## Tuning the band gap of CO2 (rutile) by pressure

This section locates, by HSE06+D3 calculations in VASP 6.6.1, the pressure for which the band gap of CO2 (rutile) equals 8.463 eV within 0.020 eV. Calculations are available only at 0, 1, 2 and 4 GPa.

Starting at 0 GPa, we obtain 8.324 eV. Because the first run, at the end of the range, produced a value below the target, the search continued on the only side left. The run at 1 GPa gave 8.374 eV. The linear estimate from the last two runs places the target near 2.8 GPa. We run at 2 GPa, the closest available setting, and obtain 8.419 eV. The direction was correct but the step too small. The run at 4 GPa, beyond the last one, yields 8.505 eV. Although 8.463 eV falls between the results for the adjacent settings 2 GPa and 4 GPa, neither lies within the tolerance. The closest result is 8.505 eV, from 4 GPa. A linear estimate between the two places the target at about 3.0 GPa.